MgZnO2 (R-3m): biaxial strain in the (0001) plane required for a target band gap

Calculations with r2SCAN+D3(BJ) in VASP determine at which biaxial strain in the (0001) plane the band gap of MgZnO2 (R-3m) reaches 3.0 eV within 0.1 eV. Computations were restricted to 0, +1.5, +3 and +4.5 %.

We start at 0 %, which gives 3.4 eV. The value from the first run, made at an extreme setting, exceeds the target. The search therefore moves to the settings on one side, starting with +1.5 %, which gives 3.3 eV. Since the last step fell short, the run at +4.5 %, further in the same direction, follows and gives 3.0 eV. This meets the target within tolerance, which ends the search.